We seek the biaxial strain in the (001) plane at which Sc2AlN3 (Immm) has a minimum direct gap of 1.48 eV, to within 0.02 eV. The minimum direct gap is calculated with LDA using SIESTA. Consider only -1.5, 0, +1.5 and +3 %, since runs at any other setting are not possible here.

The run at 0 % returns 1.43 eV. The value is below the target, and a single point gives no direction. We therefore try −1.5 %, which gives 1.33 eV. The last step went the wrong way. The next run is therefore at +1.5 %, on the other side, and gives 1.52 eV. The target 1.48 eV is bracketed by the adjacent settings 0 % and +1.5 %, but no setting gives a result within the tolerance. Of the two, +1.5 % is closer, at 1.52 eV. A linear estimate places the target at about +0.8 %.